Locating a wanted band gap among crystals that contain cadmium

Here the question is which of 8 crystals that contain cadmium reaches a band gap of 2.27 eV, within 0.09 eV. We answer it by calculating one candidate after another with LDA in SIESTA. The following table reports the formation energy of each candidate as known from earlier calculations.

```
candidate	structure	formation energy (eV/atom)
CdGeSe	P3m1	-0.076
Cd2Hg2TeSeS2	Amm2	-0.375
Mg3CdTe3Se	Pmm2	-0.768
Zn3Cd3Te5S	Cm	-0.317
Cd3Se2S	Cmc2_1	-0.579
CdTiO3	Pmc2_1	-2.708
HfCdO3	R-3	-3.005
CdSnO3	R32	-1.787
```

The search draws on a trend among crystals that contain cadmium: in earlier results, those with a higher formation energy mostly show a smaller band gap. The search starts with Cd3Se2S, whose band gap comes out at 0.82 eV. That is too low, so the next candidate has a lower formation energy: CdTiO3, at −2.708 eV/atom. It gives 2.24 eV. This crystal fits the target of 2.27 eV, and the search concludes after two runs in total.